This section follows a search for the strain along [001] under uniaxial stress that brings the volume per atom of Ge9Sn (Imm2) to 23.805 Å³, with a tolerance of 0.010 Å³, based on LDA runs in SIESTA. Runs are available at -0.8, 0, +0.8 and +1.6 % and at no other settings, which means the setting in question can only be one of these.

The first run, at 0 %, gives 23.726 Å³. It is known that stretching a crystal usually gives it more volume. With the current value too low, this pointed the search toward +0.8 %, and the run there gave 23.807 Å³. The result is within the tolerance of the target, which concludes the search.